The target is a density of 6.90 g/cm³ for MoP (WC type), with a tolerance of 0.02 g/cm³. Runs with PBE in Quantum ESPRESSO are made at different values of the biaxial strain in the (0001) plane until it is met. Runs can be carried out at 0, +1.2, +2.4 and +3.6 %, and at no other setting.

Starting at 0 %, the calculation returns 7.26 g/cm³. So far the value is too high. The relevant fact is that stretching a crystal usually lowers its density. Accordingly, +1.2 % is tried next. Its result is 7.14 g/cm³.

A linear estimate based on the two most recent runs gives about +3.6 %. The nearest setting available is +3.6 %, and the result there is 6.91 g/cm³. The target of 6.90 g/cm³ is thus met within the tolerance. The search ends after three runs.